# The biaxial strain in the (0001) plane at which Zn3Ag (P-6m2) reaches a target mean nearest-neighbour distance

For Zn3Ag (P-6m2), we search for the biaxial strain in the (0001) plane that gives a mean nearest-neighbour distance of 2.6974 Å within 0.0002 Å. The calculations use PBE+D4 in VASP. Calculations are possible at 0, +1.2, +2.4 and +3.6 % and at no intermediate or further settings.

At 0 %, the first run yields 2.7012 Å. A first result above the target at the outermost setting leaves only one direction open. The search therefore turns to +1.2 % and finds 2.6973 Å. This is close enough to the target of 2.6974 Å, which ends the search after two runs. The runs, interpolated, give about +1.17 % for exactly 2.6974 Å.